A density of 5.16 g/cm³, within 0.30 g/cm³, is sought among 10 crystals of two elements. Candidates are calculated one after another with PBEsol in VASP.

The mean atomic mass is already available for each candidate. It is shown in the table.

| candidate | mean atomic mass (u) |
|---|---|
| MoTe2 (Pmn2_1) | 117 |
| TlSn (P4/mmm) | 162 |
| KSi6 (Pm-3m) | 30 |
| Hf2N (P4_2/mnm) | 124 |
| TiSi3 (Fm-3m) | 33 |
| TiB (zinc blende) | 29 |
| PbSb (NiAs type) | 164 |
| ZrGe2 (P6/mmm) | 79 |
| Ni3Si (P4mm) | 51 |
| TiTe2 (fluorite) | 101 |

The search was guided by earlier results for crystals of two elements. In these, the density is mostly higher where the mean atomic mass is higher. The first calculation, for Hf2N, gives 13.69 g/cm³. This lies above the target. A lower mean atomic mass is needed. TiB has 29 u and gives 3.30 g/cm³. By a linear estimate, the target lies at a mean atomic mass of about 46 u. The nearest candidate left is Ni3Si (51 u). It gives 8.18 g/cm³. The last two results define a straight line. It reaches the target near a mean atomic mass of 37 u. TiSi3, with 33 u, is closest. It yields 3.75 g/cm³. Of the values computed in four runs, the one for TiSi3 (3.75 g/cm³) came closest. By those results and the search rule, the wanted crystal should have a mean atomic mass between 33 u and 51 u. No untried candidate falls there, so the search ends without a result.